## Screening of crystals of space group R3m for a target minimum direct gap

A minimum direct gap of 1.083 eV, within 0.080 eV, is sought among 8 crystals of space group R3m. For this purpose, the candidates are calculated individually with ABINIT at the PBE level. The structures used here were obtained from a previous relaxation with r2SCAN.

For all candidates, the mean atomic mass is available beforehand. The values are listed below.

| candidate | mean atomic mass (u) |
|---|---|
| MgZn3O4 | 36 |
| K4ZnAsP | 47 |
| BaTiO3 | 47 |
| Al2O3 | 20 |
| ZnAl3GaCdO8 | 33 |
| Zn2TeSe | 84 |
| CdZnS2 | 60 |
| ZnGaIn3CdO8 | 51 |

Earlier results for crystals of space group R3m show that those with a higher mean atomic mass mostly have a smaller minimum direct gap. This was used to guide the choice of candidates.

A first calculation is performed for Al2O3 and yields a minimum direct gap of 4.338 eV. A crystal with a higher mean atomic mass is required because the result lies above the target. Zn2TeSe, with a mean atomic mass of 84 u, is calculated next and gives 0.568 eV. As the value falls short of the target, a candidate with a lower mean atomic mass is chosen, namely ZnGaIn3CdO8 (51 u), which yields 1.329 eV. Assuming a linear relation between the last two points, the target corresponds to a mean atomic mass of roughly 62 u. Among the candidates left, CdZnS2 is closest at 60 u, and it yields 1.317 eV. A mean atomic mass between 60 u and 84 u is indicated by the search rule together with the results obtained so far. Since no untried candidate has a mean atomic mass within these bounds, no further calculations were carried out. The closest result, 1.317 eV, was obtained for CdZnS2.